The search covers 9 crystals that contain magnesium and seeks a band gap of 7.48 eV, within 0.30 eV. Each step is one r2SCAN+D4 calculation in VASP. The crystal structures were relaxed beforehand with PBE. The mean atomic mass of each candidate is already known:

```
candidate     structure  mean atomic mass (u)
Ca2Mg2CdCuS6       P31m                 41.42
Mg14AlSb          P-6m2                 30.56
CaMgO2            Fd-3m                 24.10
MgZnCd2O4          P3m1                 47.31
MgAu          CsCl type                110.64
MgGa2O4             R3m                 32.54
MgF2               Pa-3                 20.77
Mg3Hg5O8             Pm                 75.24
LiMgAlF6          P-31c                 19.14
```

Earlier results for crystals that contain magnesium show that those with a higher mean atomic mass mostly have a smaller band gap. This guides the choice.

1. The first candidate is MgAu. Its band gap comes out as 0.00 eV.
2. Too low, so next a crystal with a lower mean atomic mass: Ca2Mg2CdCuS6, at 41.42 u. It gives 0.00 eV.
3. The result is below the target. A lower mean atomic mass is needed, so LiMgAlF6 (19.14 u) comes next and gives 8.53 eV.
4. A straight line through the last two results puts the target at a mean atomic mass of about 21.88 u. Of those left, MgF2 (20.77 u) is nearest and gives 7.63 eV.

This crystal meets the target 7.48 eV, and the search ends.